# Picking one of the crystals of three elements by its Debye temperature

Which of 12 crystals of three elements has a Debye temperature of 234.03 K, within 20.00 K? To find out, we calculate the Debye temperature for one candidate after another with r2SCAN in VASP 6.6.1.

We already have the mean atomic mass for all candidates, and it is listed here.

| candidate | structure | mean atomic mass (u) |
|---|---|---|
| Ta2NbC3 | P-3m1 | 81.8 |
| Cd6Se5S | R3 | 91.8 |
| ScNbB4 | P6/mmm | 30.2 |
| SrCaO2 | R-3m | 39.9 |
| Bi2TeO2 | I4/mmm | 115.5 |
| CoSiGe | P4/nmm | 53.2 |
| Cs4TeS | R-3m | 115.2 |
| Pt2SeS | P4/mmm | 125.3 |
| Sn2Te3Se | R-3m | 116.5 |
| W2S5O | I4/mmm | 68.0 |
| GaCuSe2 | I-42d | 72.8 |
| Zr2BC | P4/mmm | 51.3 |

For crystals of three elements, earlier results suggest that the mean atomic mass and the Debye temperature mostly move in opposite directions, so those with a higher mean atomic mass tend to have a lower Debye temperature. This guides the choice.

For SrCaO2, the first candidate, the calculation yields 528.19 K.

That is too high, so a crystal with a higher mean atomic mass is next: GaCuSe2, whose mean atomic mass is 72.8 u. It gives 287.79 K.

Fitting a straight line through the two most recent results gives a mean atomic mass of about 80.2 u, and the nearest remaining candidate, Ta2NbC3 at 81.8 u, yields 633.35 K.

The value for Ta2NbC3 moved against the expected direction, so the mean atomic mass is not all that counts here. We proceed with the remaining candidates. Because the result is too high, we choose Pt2SeS next, whose mean atomic mass of 125.3 u is higher. Its value is 235.01 K.

With this result the search is complete, as this crystal is the one we set out to find.